The question here was which of the 10 crystals that contain vanadium reaches a Young's modulus of 120.51 GPa to within 10.00 GPa. I used PET-OMAD-S in UPET and calculated the candidates one after the other. For each candidate, the formation energy is known from earlier calculations, as shown in the following table.

```
candidate  structure  formation energy (eV/atom)
HfNbV2N4       P-6m2                     −1.3734
Hf2Ti3VN6         Cm                     −1.8055
VRuN          P4/nmm                     −0.7231
VSi2          I4/mmm                     −0.5374
Ta4VWC6         P3m1                     −0.5014
Nb3V3As2         R32                     −0.3849
Ti2NbVSi4       Pmmm                     −0.4974
ZrHfV2W2        Pmma                     −0.0888
ZrVPd2Si4       Pmmm                     −0.5816
ZrHfV4            Cm                      0.0372
```

Among crystals that contain vanadium, a higher formation energy mostly goes with a lower Young's modulus, according to earlier results. This helped me decide which candidate to try.

1. I started with VRuN, which gave 390.54 GPa.
2. The value was too high. I therefore picked ZrHfV4, with a higher formation energy of 0.0372 eV/atom, and got 17.68 GPa.
3. The straight line through the two most recent results meets the target at a formation energy of about −0.1725 eV/atom. The nearest candidate still left was ZrHfV2W2 (−0.0888 eV/atom), which gave 121.25 GPa.

This crystal matches the target of 120.51 GPa within the tolerance, which ended my search.